At which share of Al replaced by In does the formation energy of Al4GaSb5 (Imm2) come to -0.2429 eV/atom? We accept results within 0.0010 eV/atom. The calculations use r2SCAN in GPAW. Only the following settings are possible for the runs: 0, 25, 50, 75 and 100 %.

We start at 25 %. The result is -0.2603 eV/atom. The value is too low. With only one run, we do not know which direction helps. We try 75 % next and get -0.2477 eV/atom. We draw a straight line through the last two results. It meets the target at about 94 %. So we run at 100 %, the closest available setting, and get -0.2431 eV/atom. This result is within the tolerance. The search took three runs in total.